# The biaxial strain in the (11-20) plane at which CdSnO3 (R32) reaches a target density

For CdSnO3 (R32), we search for the biaxial strain in the (11-20) plane that gives a density of 7.182 g/cm³ within 0.020 g/cm³. The calculations use MACE-MPA-0+D3(BJ) in MACE 0.3.16. The available settings are -3, -1.5, 0, +1.5 and +3 %, and no others.

The first run, at 0 %, gives 7.076 g/cm³. The current result is too low. It is known that stretching a crystal usually lowers its density. The search accordingly steps to −1.5 %, where the value becomes 7.184 g/cm³. This lies within the tolerance of the target, so the search ends.